This search covers 14 crystals of space group P3m1. The target effective hole mass is 0.492 mₑ, with a tolerance of 0.020 mₑ. One candidate at a time is calculated with GLLB-SC, using GPAW. The structures used here were not relaxed with the same method. Their relaxation had been done with PBEsol. The minimum direct gap of every candidate is known from earlier calculations. It is shown below.

```
candidate   minimum direct gap (eV)
MgZn3Se2S2                    3.140
AlBAs2                        0.660
B3BiSbAs                      0.620
MgBeHg2S4                     1.080
HgPbSeS                       1.358
Zn5PbTe5Se                    0.765
SrAlGeH                       2.080
GePb2Te2S                     1.033
GaBP2                         1.434
Si3Ge                         1.138
Be3CdSeS3                     3.638
Zn2Cd4SeS5                    1.755
Zn2Be2SeS3                    3.873
AlGa5P6                       2.830
```

Earlier results for crystals of space group P3m1 help here. In them, minimum direct gap and effective hole mass mostly increase together. The choice of candidate follows from this.

1. First, AlGa5P6 is calculated. Its effective hole mass is 0.266 mₑ.
2. The value is too low. We therefore choose a crystal with a larger minimum direct gap. That crystal is Zn2Be2SeS3, with 3.873 eV. It gives 0.473 mₑ.

This is within the tolerance of the target. This crystal is the one we were looking for.